Searching crystals of three elements for a target volume per atom

Among 10 crystals of three elements, one with a volume per atom of 34.88 Å³, within 1.00 Å³, was searched for by calculating candidates one by one with PBEsol in VASP. Already known for all candidates, the mean atomic mass is shown below.

\begin{tabular}{lrr}
\hline
candidate & structure & mean atomic mass (u) \\
\hline
NbReSi & P-62m & 102.4 \\
MoSnO5 & P4/mmm & 42.1 \\
AgAu2Cl3 & P3m1 & 101.4 \\
Cs3ScCl6 & Fm-3m & 65.6 \\
MgSnSb2 & P-4m2 & 96.6 \\
CCl2F2 & I4/mmm & 24.2 \\
PbTeI6 & Cm & 137.0 \\
GaIn3N4 & Cm & 58.8 \\
NaRhTe & P-6m2 & 84.5 \\
TiClO & Pmmn & 33.1 \\
\hline
\end{tabular}

In earlier results for crystals of three elements, those with a higher mean atomic mass were mostly found to have a larger volume per atom, and the candidates were selected accordingly.

For TiClO, the first candidate, the calculated volume per atom is 16.37 Å³. The result falls short of the target. Moving to a higher mean atomic mass, we calculated MgSnSb2 (96.6 u) and obtained 34.36 Å³. Accordingly, this is the crystal being sought, found after two runs.